This section finds the biaxial strain in the (11-20) plane giving Sc2GaInO6 (R3) an in-plane stress of 5.4 GPa, within 0.6 GPa, using PBEsol calculations in the unnamed code. No runs are provided outside the set -2, -1, +1 and +2 %.

Run 1: +1 %, result 2.7 GPa. Value so far: too low. Physically, more stretching needs more tensile stress. The search therefore moves to +2 %, with the result 5.1 GPa. This value meets the target within the tolerance, and the search is finished after two runs.